**Finding a target work function among sheets that contain tellurium**

Among 11 sheets that contain tellurium, one with a work function of 4.591 eV, within 0.020 eV, is sought. Calculations use rev-vdW-DF2 in CP2K, for one candidate at a time. Earlier calculations provide the mean nearest-neighbour distance for each candidate, as listed in the table.

| candidate | form | mean nearest-neighbour distance (Å) |
|---|---|---|
| ZrTiPTe2 | single layer | 2.6738 |
| NbMoTe4 | single layer | 2.8006 |
| NbWTe4 | single layer | 2.7712 |
| TaMoTe4 | single layer | 2.8021 |
| Ti2W2Te7S | single layer | 2.6767 |
| TiSnPTe2 | single layer | 2.7313 |
| Hf3TiTe8 | 2 layers | 2.8521 |
| Cd2TeSe | single layer | 2.8439 |
| WMoTe4 | single layer | 2.7538 |
| HfTiPTe2 | single layer | 2.6620 |
| TaWTe3S | single layer | 2.6076 |

The choice follows a trend seen in earlier results for sheets that contain tellurium. Those with a larger mean nearest-neighbour distance mostly have a larger work function. For HfTiPTe2, the first candidate, the work function is 4.521 eV. Since the result is too low, Ti2W2Te7S comes next. Its mean nearest-neighbour distance of 2.6767 Å is larger. The calculation gives 4.902 eV. By a straight line through the last two results, the target needs a mean nearest-neighbour distance of about 2.6647 Å. We pick ZrTiPTe2, whose mean nearest-neighbour distance of 2.6738 Å is closest. It gives 4.553 eV. The search ended without a match. The results so far and the search rule place the wanted crystal at a mean nearest-neighbour distance between 2.6738 Å and 2.6767 Å. No untried candidate falls in that range. The closest result was that of ZrTiPTe2, at 4.553 eV.